The strain normal to the plane of NiPdSiGe (Pmn2_1) should come to 1.24 %, within 0.20 %. Runs with PBE in the unnamed plane-wave code search for the biaxial strain in the (100) plane that gives it. Settings are limited to -1, -0.5, +0.5 and +1 %.

Starting at +1 % gives -1.67 %.

The current result is too low. This points to -0.5 %, because a crystal that is stretched in a plane usually gets thinner across it, and the run at -0.5 % gives 0.81 %.

The last step moved toward the target but fell short, so the next run is at -1 %, further on. It gives 1.75 %.

The target of 1.24 % falls between the results for -1 % and -0.5 %, and neither is close enough. The best available is -0.5 %, with 0.81 %. Interpolating linearly between the two gives about -0.73 %.